The target is a minimum direct gap of 2.37 eV for GaP (wurtzite), to within 0.03 eV. Runs with TASK in GPAW 26.7.0 at different values of the biaxial strain in the (0001) plane are used to locate it. The crystal structures used here had been relaxed beforehand with PBE. The available settings for this search are -1.5, -0.75, 0, +0.75 and +1.5 %, so the answer has to be taken from these alone.

Starting at +0.75 %, we obtain 2.09 eV. The first value is too low. A run at -0.75 % is needed to establish the direction, and it gives 2.37 eV. This is within the tolerance, so -0.75 % is the answer, with a value of 2.37 eV.